Tuning the density of states near the Fermi level of VWSe2S2 (P3m1) by biaxial strain in the (0001) plane

This search concerned the biaxial strain in the (0001) plane needed for VWSe2S2 (P3m1) to reach a density of states near the Fermi level of 0.536 states/eV per atom, within 0.005 states/eV per atom. The density of states near the Fermi level was calculated with LDA, using SIESTA. Relaxation of the crystal structures had been carried out beforehand with PBE+D3(BJ). The calculations were restricted to the settings 0, +1, +2 and +3 %, and no other values were accessible.

The first value obtained, at 0 %, was 0.554 states/eV per atom.
Since the first run was at the limit of the range and gave too high a value, every remaining candidate lay on one side of it. The following run used +1 % and returned 0.534 states/eV per atom.
This met the target within the tolerance, which concluded the search.
An interpolation between the runs placed exactly 0.536 states/eV per atom at about +0.90 %.